**Adjusting biaxial strain in the (001) plane to reach a target density in PbTe (rock salt)**

Calculations at the PBE level in GPAW are used here to find at which biaxial strain in the (001) plane the density of PbTe (rock salt) equals 7.70 g/cm³, within 0.03 g/cm³. For now, the runs are limited to the settings -1.5, 0, +1.5 and +3 %.

Starting at 0 %, the calculation gives 7.90 g/cm³. The value so far is too high. Because stretching a crystal usually lowers its density, the next run uses +3 %, which gives 7.47 g/cm³. Next, +1.5 % is chosen as the setting nearest to +1.4 %, where a straight line through the last two runs meets the target. It gives 7.68 g/cm³. After three runs, +1.5 % gives 7.68 g/cm³, which is close enough to 7.70 g/cm³.